## Finding the biaxial strain in the (0001) plane that gives InNi2SbO6 (R3) the wanted volume per atom

The question here is what biaxial strain in the (0001) plane brings the volume per atom of InNi2SbO6 (R3) to 11.15 Å³, to within 0.02 Å³. Calculations with PET-OMat-S+D3(BJ) in UPET answer it. Calculations were possible at -3, -2, -1 and 0 %, and at no other settings.

The first calculation, at 0 %, gives 11.27 Å³. Stretching a crystal usually gives it more volume. Given that the value is too high, -2 % is the sensible next setting, and it gives 11.05 Å³. Drawing a straight line through the last two results puts the target near -1.1 %. I ran the nearest setting, -1 %, and got 11.16 Å³. This one is inside the tolerance, and the search ends with three runs.